### Screening crystals of space group P-3m1 for a target lattice thermal conductivity at 300 K

Goal: among 8 crystals of space group P-3m1, find one with a lattice thermal conductivity at 300 K of 2.23 W/(m K) within 0.30 W/(m K). The lattice thermal conductivity at 300 K is computed with PET-OMAD-S in UPET 0.3.1 for one candidate after another.

For each candidate, the transverse speed of sound is known from earlier calculations:

| candidate | transverse speed of sound (km/s) |
|---|---|
| CaCd2As2 | 2.25 |
| Sc2InN3 | 4.42 |
| CaZn2As2 | 2.60 |
| SrZn2P2 | 3.09 |
| Ca2MgTe3 | 2.42 |
| Sc2AlN3 | 5.86 |
| CaMg2As2 | 3.23 |
| Y2O3 | 2.92 |

I picked the candidate using earlier results for crystals of space group P-3m1, where the lattice thermal conductivity at 300 K is mostly higher when the transverse speed of sound is higher. The first calculation, for CaZn2As2, gives a lattice thermal conductivity at 300 K of 4.04 W/(m K). Since the result is above the target, I picked a crystal with a lower transverse speed of sound: CaCd2As2, at 2.25 km/s. It gives 2.30 W/(m K). This crystal meets the criterion, so I stopped after two runs.